At which biaxial strain in its plane does the mean nearest-neighbour distance of CdPSe3 (single layer) come to 2.317 Å, within 0.001 Å? I answered this with PBEsol calculations in GPAW. Runs can be done at 0, +1, +2 and +4 % and at no other setting.

I began with a run at +4 % and got 2.348 Å.

The value so far is too high. Since stretching a crystal usually moves its atoms apart, I moved to +2 %, which gave 2.332 Å.

A linear estimate from the last two runs points to about +0.1 %. I used 0 %, the closest available setting, and it gave 2.318 Å.

Since this lies within the tolerance, no further runs were needed. The search took three runs in total.